Runs with PBE in the unnamed code are used to find the pressure at which ZrTi2Pb3O9 (Cmm2) has a minimum optical phonon frequency of 32.8 cm⁻¹, to within 2.0 cm⁻¹. Calculations are available only at the following settings: 0, 2.5, 5 and 7.5 GPa.

Starting at 0 GPa, the result is 52.5 cm⁻¹. The search proceeds to 2.5 GPa and obtains 43.8 cm⁻¹. This follows from the first run, made at the edge of the range, having returned too high a value, which left only one side to explore. A linear estimate based on the last two runs gives about 5.7 GPa. Taking the nearest available setting, 5 GPa, the result is 37.8 cm⁻¹. On a straight line through the two latest runs, the target falls at about 7.1 GPa. At 7.5 GPa, the nearest setting, the value is 28.8 cm⁻¹. Here the search finishes with no setting inside the tolerance. The results for 5 GPa and 7.5 GPa, which sit next to each other among the available settings, bracket the target of 32.8 cm⁻¹. The nearest result is that of 7.5 GPa, 28.8 cm⁻¹, and a linear estimate puts the target at about 6.4 GPa.

Below, the runs set out above are listed in full, in the order in which they were made.

```
pressure (GPa)  min. optical phonon at Γ (cm⁻¹)
0                                          52.5
2.5                                        43.8
5                                          37.8
7.5                                        28.8
```